At which biaxial strain in the (010) plane does the volume per atom of ZrTi3O8 (Cm) reach 12.20 Å³, within 0.02 Å³? You answer this with PBEsol calculations in Quantum ESPRESSO. For this task, you pick your runs from 0, +1, +2 and +3 % and from nothing else.

A first calculation at +3 % gives 12.49 Å³. So far the result is too high. We know that stretching a crystal usually gives it more volume. This tells us which side to search, and the next run uses +2 %, which gives 12.34 Å³.

Drawing a straight line through the last two results puts the target near +1.1 %. The run at +1 %, the nearest setting, gives 12.20 Å³. This lies within the tolerance, so the search stops.